The aim is to find, among 9 crystals that contain magnesium, one with a band gap of 1.529 eV, within 0.070 eV. Candidates are calculated one after another with PBE in the unnamed code. The mean nearest-neighbour distance of each candidate is known from earlier calculations:

```
candidate       structure  mean nearest-neighbour distance (Å)
Mg2Zn3CdO6             C2                                2.006
SrMgNb2Pb2O9        P-3m1                                2.130
MgCdSn2O6              R3                                2.091
MgZn3O4              R-3m                                2.149
Mg3Zn2HgSe2S4          Cm                                2.450
Mg4TeSe3              R3m                                2.618
Mg3ZnCd8Pd2Pt2       Fmm2                                2.844
MgZn3Te4           P6_3mc                                2.695
Na8Mg3InPb4         P-6m2                                3.188
```

The search relies on a trend seen in earlier results for crystals that contain magnesium. Those with a larger mean nearest-neighbour distance mostly have a smaller band gap.

For a start, MgZn3Te4 is taken. Its band gap is 1.294 eV. The value lies below the target, so the next candidate needs a smaller mean nearest-neighbour distance. Mg4TeSe3, with 2.618 Å, gives 1.539 eV. This crystal is the one that was looked for, and the search ends after two runs.